We want the strain along [001] under uniaxial stress at which Ba2ZrTiO6 (P4/mmm) has a minimum direct gap of 4.612 eV, to within 0.005 eV. The runs below use GLLB-SC in GPAW. Keep in mind that the geometries come from an earlier relaxation with r2SCAN. For this question, the choice is limited to -2, -1, 0 and +1 %, since those are the only settings at which runs are possible.

Run 1 is at 0 % and yields 4.582 eV. This falls short of the target, but the direction of change is not yet known. A run at +1 % gives 4.543 eV.

The last two runs suggest, by a straight line, a setting of about -0.8 %. At -1 %, the closest available, the result is 4.615 eV. This falls inside the tolerance, so no further runs are needed. In total the search took three runs.

The runs described above are listed here in the order in which they were carried out.

| strain (%) | minimum direct gap (eV) |
|---|---|
| 0 | 4.582 |
| 1 | 4.543 |
| -1 | 4.615 |